The strain normal to the plane of Al2Ge2Te5 (P-3m1) as a function of biaxial strain in the (0001) plane, with a search for a target value

The question is which biaxial strain in the (0001) plane brings the strain normal to the plane of Al2Ge2Te5 (P-3m1) to -0.98 % within 0.20 %. I calculate this with rev-vdW-DF2 in VASP. The available settings are -2.4, -1.2, +1.2 and +2.4 %, and I have no runs between them.

At -1.2 %, the first result is 0.99 %. The last result was too high. Since a crystal that is stretched in a plane usually gets thinner across it, the target lies toward +1.2 %, and that run gave -1.03 %. This is within the tolerance, so I stopped after two runs.